To find a crystal with an elastic constant C33 of 199.96 GPa, within 10.00 GPa, candidates from a set of 13 crystals of four elements are calculated one by one. The calculations use MACE-MPA-0 in MACE 0.3.16. For each candidate, the volume per atom is already known from previous calculations. These values are listed below.

| candidate | structure | volume per atom (Å³) |
|---|---|---|
| HfAl2SnO6 | P4/mmm | 10.362 |
| LiLa2ZnTl2 | P-6m2 | 26.104 |
| Al2Ga4PN5 | P3m1 | 12.703 |
| AlGa4InN6 | P3m1 | 12.174 |
| CaLa2SiO6 | R-3 | 12.581 |
| SrZrNi2Sb2 | R3m | 22.857 |
| CoAg5Pd3Sn3 | P3m1 | 17.733 |
| Zr2TiSiO8 | I-4m2 | 12.072 |
| GdCo2SiGe | I4mm | 15.566 |
| ZnGeSn2O6 | R3 | 12.558 |
| Mn2NiPdSb2 | R3m | 18.738 |
| InNiAuSn | P3m1 | 20.356 |
| Fe2SbAsO6 | R3m | 14.062 |

Among crystals of four elements, earlier results suggest that the elastic constant C33 mostly falls as the volume per atom rises. The search uses this to choose the next candidate.

1. For the first candidate, HfAl2SnO6, the calculation gives 314.67 GPa.
2. That is above the target. The next candidate therefore has a larger volume per atom: GdCo2SiGe, at 15.566 Å³, which gives 193.05 GPa.

This crystal meets the target of 199.96 GPa, which ends the search.